For TiNb2Re (P2/m), the task is to find the biaxial strain in the (001) plane at which the minimum optical phonon frequency comes to 137.9 cm⁻¹, give or take 0.7 cm⁻¹. The runs were done with PET-OMAD-S in UPET. Since the calculations can only be done at -2.4, -1.2, 0, +1.2 and +2.4 %, the question really comes down to which of these settings gets closest.

At 0 %, the starting point, the result is 142.1 cm⁻¹. The value is too high, but a single run cannot show which way the setting should change. A second run at -2.4 % gives 143.9 cm⁻¹. This took the result further from the target. The next run is therefore on the other side, at +2.4 %, giving 135.9 cm⁻¹. A straight line through the last two runs reaches the target at about +1.2 %. The nearest setting available is +1.2 %, which gives 139.6 cm⁻¹. Between +1.2 % and +2.4 % there is no setting left to try, and neither result is within the tolerance of the target. The target, 137.9 cm⁻¹, lies between them. The nearest result is that of +1.2 %, 139.6 cm⁻¹, and a linear interpolation puts the crossing at about +1.8 %.